## Matching a target longitudinal speed of sound within crystals that contain niobium

The aim is to find, among 10 crystals that contain niobium, a crystal with a longitudinal speed of sound of 6.93 km/s, to within 0.10 km/s. Each candidate is calculated in turn with PET-OMat-S in UPET 0.3.1.

Below, I list the known mean atomic mass of every candidate.

```json
[
  {"candidate": "TaNb5P6", "structure": "Amm2", "mean atomic mass (u)": 69.3},
  {"candidate": "TaNb2VN4", "structure": "P-6m2", "mean atomic mass (u)": 59.2},
  {"candidate": "TaNb3", "structure": "Fm-3m", "mean atomic mass (u)": 114.9},
  {"candidate": "Ta3Nb2C5", "structure": "C2/m", "mean atomic mass (u)": 78.9},
  {"candidate": "TaNbRu2", "structure": "P4mm", "mean atomic mass (u)": 119.0},
  {"candidate": "Zr2Nb3N5", "structure": "P-6m2", "mean atomic mass (u)": 53.1},
  {"candidate": "Ta2Nb3V2C7", "structure": "R3m", "mean atomic mass (u)": 59.0},
  {"candidate": "Zr2Nb2WC5", "structure": "R-3m", "mean atomic mass (u)": 61.2},
  {"candidate": "Ba2LuNbO6", "structure": "Fm-3m", "mean atomic mass (u)": 63.9},
  {"candidate": "NbCo", "structure": "CsCl type", "mean atomic mass (u)": 75.9}
]
```

Within crystals that contain niobium, earlier results link a higher mean atomic mass to a lower longitudinal speed of sound in most cases. I let this steer the search.

The first candidate is NbCo, and its longitudinal speed of sound comes out as 5.27 km/s. That is too low, so I turn to a crystal with a lower mean atomic mass: Zr2Nb3N5, at 53.1 u. It gives 8.05 km/s. Fitting a straight line to the last two results gives a mean atomic mass of about 62.3 u. The nearest candidate left is Zr2Nb2WC5, at 61.2 u, which gives 7.47 km/s. Drawing a straight line through the last two points, I expect the target at a mean atomic mass of roughly 68.7 u. I pick TaNb5P6 (69.3 u) and get 6.98 km/s. This crystal meets the target, which ends the search after four runs.